### Finding a crystal with the wanted minimum direct gap among crystals that contain lithium

Goal: find which of 14 crystals that contain lithium comes to a minimum direct gap of 3.00 eV, within 0.20 eV. I ran revPBE in Quantum ESPRESSO, one candidate after another. All structures come from an earlier relaxation with PBEsol. I had the mean atomic mass for every candidate beforehand. Here it is:

```
candidate    structure  mean atomic mass (u)
CaLiSnHO4         P2_1                 28.84
SrLi4N2       I4_1/amd                 20.48
LiPN2            I-42d                 16.48
LiNbS3             R3c                 39.21
Li4YTaO6            C2                 32.80
CaLiSiHO4         P2_1                 17.51
Li2NbBiO6          R-3                 41.18
Li2ZrN2          P-3m1                 26.62
Li5NCl2           R-3m                 14.95
LiAg7O4           C2/m                 68.84
SrLi2TaNbO7       Cmmm                 40.61
Li2TaNbO6          R-3                 38.37
NaLiNb2O6           R3                 31.17
NaLiAl2O4         C2/m                 18.49
```

In earlier results for crystals that contain lithium, the minimum direct gap is mostly smaller when the mean atomic mass is higher. This trend guides the choice.

I began with NaLiNb2O6 and got 3.24 eV. Above the target, so I went to a higher mean atomic mass. Li4YTaO6 (32.80 u) gives 4.14 eV. For Li4YTaO6 the value went the wrong way despite its mean atomic mass. The rule of thumb does not hold every time, and I carried on. Since the result is above the target, I picked Li2NbBiO6, with a higher mean atomic mass of 41.18 u. Its result is 1.78 eV. By a straight line through the two latest results, the target lies near a mean atomic mass of 36.85 u. So next is Li2TaNbO6, at 38.37 u: 3.09 eV. This crystal is the match, and the search is finished after four runs.